Target: a mean nearest-neighbour distance of 2.719 Å, within 0.001 Å, for W5Mo2 (Fmmm). Setting varied: strain along [010] under uniaxial stress. Method: EAM in LAMMPS 22 Jul 2025. No setting other than 0, +1.2, +2.4 and +3.6 % can be run.

At 0 %, the first run yields 2.737 Å. The opening run, at an extreme setting, gave too high a value. That leaves settings on a single side. Next is +2.4 %, with a result of 2.719 Å. This matches the target within the tolerance. The search ends here, after two runs.